Setting the band gap of In2Ge2O7 (Fd-3m) by variation of biaxial strain in the (110) plane

For In2Ge2O7 (Fd-3m), the biaxial strain in the (110) plane is varied until the band gap comes to 2.116 eV within 0.010 eV. Method: r2SCAN, program: the unnamed code. Calculations can be carried out at -1, -0.5, 0, +0.5 and +1 % and at no other settings.

At 0 %, 2.067 eV is obtained.

Result too low. A second setting, +1 %, is tested to fix the direction. It gives 1.952 eV.

The linear estimate is about −0.43 %. Nearest setting: −0.5 %. Result: 2.112 eV.

The result lies within the tolerance of the target, so the search was ended after three runs.

All runs described above are listed below in the order in which they were carried out.

\begin{tabular}{lr}
\hline
strain (\%) & band gap (eV) \\
\hline
0 & 2.067 \\
1 & 1.952 \\
-0.5 & 2.112 \\
\hline
\end{tabular}